### Selection among crystals that contain tin of a crystal with a prescribed Debye temperature

The aim is to identify, among 9 crystals that contain tin, one with a Debye temperature of 205 K within 8 K. The candidates are calculated one after the other with PW91 in SIESTA. For each candidate, the mean nearest-neighbour distance has already been calculated. The values are given below.

| candidate | structure | mean nearest-neighbour distance (Å) |
|---|---|---|
| SnSe | rock salt | 3.05 |
| SiSn | wurtzite | 2.64 |
| SiSn | zinc blende | 2.64 |
| Ba2SnPbO6 | P4/mmm | 2.30 |
| SiSn | P3m1 | 2.55 |
| SnO | rock salt | 2.57 |
| CuAg5Sn2 | Pmm2 | 2.92 |
| Sr2NbSnO6 | P4/mmm | 2.21 |
| MgSnN2 | R3m | 2.08 |

In earlier results for crystals that contain tin, the Debye temperature mostly falls as the mean nearest-neighbour distance rises, a larger mean nearest-neighbour distance going with a lower Debye temperature. This trend guides the selection.

The calculation is first performed for SnO, yielding a Debye temperature of 292 K. A crystal with a larger mean nearest-neighbour distance is needed because the last value is too high. The choice falls on CuAg5Sn2 (mean nearest-neighbour distance 2.92 Å), which gives 204 K. Since this value lies within the tolerance, the crystal is identified as the one that was sought, two runs having been made in all.